The target is a band gap of 3.692 eV, within 0.200 eV, and the candidates are 12 crystals of space group Fm-3m. Calculations with r2SCAN+D3(BJ)-ATM in the unnamed plane-wave code are run for one of them at a time. Earlier calculations give the mean nearest-neighbour distance of each candidate, as listed below.

```
candidate  mean nearest-neighbour distance (Å)
AlAg7                                   2.8732
AlCu7                                   2.5443
Sr2LaNbO6                               2.2235
Sr2HfGeO6                               2.0855
Ba2ScTaO6                               2.1895
Sr2HfSiO6                               2.0141
Sr2TaAlO6                               2.0829
Ba2TaAlO6                               2.1434
Sr2HfSnO6                               2.2037
Cs2SeBr6                                2.8628
Sr2ScNbO6                               2.1593
Ba2HfTiO6                               2.1747
```

We are guided by earlier results for crystals of space group Fm-3m, in which those with a larger mean nearest-neighbour distance mostly show a smaller band gap. Our first choice is Ba2TaAlO6. The result is 4.147 eV. The result exceeds the target. Next comes Sr2LaNbO6, with a larger mean nearest-neighbour distance of 2.2235 Å, and it gives 3.637 eV. This is the crystal we were looking for, and the search ends here.